**Which of the crystals of space group P3m1 that contain sulfur has the wanted maximum zone-centre phonon frequency without LO shift**

Among 14 crystals of space group P3m1 that contain sulfur, we look for one whose maximum zone-centre phonon frequency without LO shift is 292.00 cm⁻¹, allowing 20.00 cm⁻¹. Each candidate's maximum zone-centre phonon frequency without LO shift is calculated in turn using SevenNet-0 in SevenNet. For reference, the table lists the bulk modulus of each candidate, taken from earlier calculations.

```
candidate   bulk modulus (GPa)
ZnHg2S3                  51.47
Cd5HgSe2S4               47.72
Hg2SeS                   44.23
Cd6TeSeS4                45.74
MgZn2SeS2                59.96
Mg5HgSe2S4               47.66
Mn3TeS2                  55.39
HfTiSO                   99.79
Zn2SeS                   62.83
ZnBeS2                   75.83
CdSiCS                  123.21
Mg3HgS4                  50.70
MgZn5Se3S3               59.34
Be7HgTe2S6               63.81
```

Since earlier results for crystals of space group P3m1 that contain sulfur show that a higher bulk modulus mostly comes with a higher maximum zone-centre phonon frequency without LO shift, we choose the next candidate with this in mind.

MgZn5Se3S3 is calculated first, and its maximum zone-centre phonon frequency without LO shift is 322.40 cm⁻¹. Since the result is above the target, we turn to a crystal with a lower bulk modulus, namely Mn3TeS2 (55.39 GPa). It gives 289.59 cm⁻¹. We have therefore found the crystal in question and can stop here.